## Finding the biaxial strain in the (0001) plane that gives Cd2SeS (P3m1) a chosen mean nearest-neighbour distance

Using PBE+D4 in CP2K, we look for the biaxial strain in the (0001) plane at which Cd2SeS (P3m1) has a mean nearest-neighbour distance of 2.5755 Å, give or take 0.0009 Å. Runs are limited to 0, +0.75, +1.5 and +2.25 %, and no other setting can be chosen.

We start at +2.25 % and obtain 2.5879 Å.

So far the result is too high, and stretching a crystal usually moves its atoms apart. The search therefore moves to +0.75 %, on the side that corrects this, and obtains 2.5757 Å.

That is close enough to 2.5755 Å to fall within the tolerance, and the search stops after two runs.